## Share of Ga replaced by Hg as a control on the lattice parameter a of Ga3AsP2 (Cm)

At which share of Ga replaced by Hg does the lattice parameter a of Ga3AsP2 (Cm) come to 13.18 Å, within 0.01 Å? We answer this with PBE calculations in the unnamed plane-wave code. Runs are available at 0, 5.56, 8.33 and 16.67 % and at no other setting.

The first run, at 5.56 %, gives 13.14 Å.

Since the value falls short of the target and one run gives no direction, we add a run at 8.33 %. It returns 13.17 Å. The value is close enough to the target, so the search concludes after two runs.